Among 12 crystals that contain cadmium, we seek one whose Young's modulus is 55.48 GPa within 2.00 GPa, calculating candidates one by one with MACE-MPA-0 in MACE.

For each candidate the mean nearest-neighbour distance has been computed before, and the results are set out here.

| candidate | mean nearest-neighbour distance (Å) |
|---|---|
| MgCdO2 (P-4m2) | 2.06 |
| CdHgC2O6 (R-3) | 1.51 |
| SrCaCd4Sb4 (C2/m) | 2.99 |
| AlCd2Pd (Pm) | 2.69 |
| CdCoPt2O4 (P2/m) | 1.98 |
| K4ZnCd3O6 (P1) | 2.28 |
| CaZn2Cd3O6 (P3m1) | 2.12 |
| MgZn4CdO6 (P3) | 2.01 |
| ZnCd2CuGe2O8 (Pm) | 2.00 |
| CaCd2C3N6 (C2/m) | 1.53 |
| In2CdGeSb4 (I-42m) | 2.75 |
| Ba2CdHgO4 (Pmn2_1) | 2.37 |

Earlier results for crystals that contain cadmium show that those with a larger mean nearest-neighbour distance mostly have a lower Young's modulus, and this guides the choice of candidate.

The calculation for MgZn4CdO6, the first candidate, yields 92.60 GPa.

Being too high, the result points towards a larger mean nearest-neighbour distance. The choice falls on AlCd2Pd (2.69 Å), which gives 54.77 GPa.

As the value lies within the tolerance of the target, this crystal is the one sought, found after two runs.